The aim was to find the pressure at which the shortest interatomic distance of NbP (CsCl type) reached 2.674 Å, within 0.002 Å. This was determined by calculations with PBEsol in the unnamed code. No settings other than -2, -1, 0, 0.3, 0.7, 1.5, 3, 5, 7.5 and 10 GPa could be used for the runs.

The first run, at 0 GPa, gave 2.667 Å. The current value was too low, and because pressure usually brings the atoms closer together, the search turned to the side this implied. At −1 GPa the result was 2.671 Å.

A linear estimate from the last two runs placed the target near −1.75 GPa. The run was made at the closest available setting, −2 GPa, and gave 2.675 Å. This met the target of 2.674 Å within the tolerance, and no further runs were made.